Identification of a crystal with a target volume per atom among crystals of space group P6_3/mmc

A crystal with a volume per atom of 9.4 Å³, within 0.6 Å³, was searched for among 15 crystals of space group P6_3/mmc. To this end, the volume per atom was computed with VASP, using PBEsol, for one candidate at a time. The table below summarizes the mean atomic mass of the candidates, which was known prior to the search.

| candidate | mean atomic mass (u) |
|---|---|
| LaCuPb | 136.55 |
| Ni2Pd | 74.60 |
| OsSi | 109.16 |
| TiCuN2 | 34.86 |
| Cu2AuSn3 | 113.37 |
| ScAl3C3 | 23.13 |
| ZrMn2 | 67.03 |
| VCuO2 | 36.62 |
| LuOs2 | 185.14 |
| YIn3C3 | 67.06 |
| AgGeB | 63.77 |
| Hf3Be | 136.12 |
| Au | 196.97 |
| SrGaSn | 92.02 |
| BaH2 | 46.45 |

Candidates were selected with the help of earlier results for crystals of space group P6_3/mmc, which show that a higher mean atomic mass mostly coincides with a larger volume per atom.

1. The search was started with Hf3Be, giving 18.2 Å³.
2. This result is too high, so a crystal with a lower mean atomic mass was chosen next: VCuO2, whose mean atomic mass is 36.62 u. It gave 9.9 Å³.

This crystal is therefore the one that was sought, and the search was ended.